The effective electron mass of 14 crystals that contain gallium is not yet known. One with 0.39 mₑ, within 0.02 mₑ, is wanted. They are calculated one at a time with LDA in VASP 6.6.1.

Earlier calculations provide the minimum direct gap of every candidate. The table shows them.

```
candidate,structure,minimum direct gap (eV)
ScGaCu2O4,P-3m1,1.75
Lu2YGaO6,P-6m2,3.18
GaB2PN2,P3m1,1.34
Ga2InN3,P-3m1,0.53
Sc2Al3GaN6,P3m1,1.77
Al2Ga2InP5,Imm2,1.38
Zn2Al3GaO8,Cm,2.47
AlGa4P5,R3m,1.74
Sc4GaCuO8,F-43m,0.36
GaIn2P3,Cm,0.72
AlGaIn6N8,P3m1,0.45
Sc5GaN6,P-62m,0.63
Ga3SbAsP,Imm2,0.29
Sc2GaInO6,P-3m1,2.29
```

Earlier results for crystals that contain gallium show that a larger minimum direct gap mostly goes with a larger effective electron mass. This guides the choice among the candidates.

The search starts with Al2Ga2InP5. The result is 0.34 mₑ. The result is below the target, so a crystal with a larger minimum direct gap comes next. This is AlGa4P5, with 1.74 eV. Its result is 0.38 mₑ. Its value meets the target of 0.39 mₑ. This is the crystal that was looked for.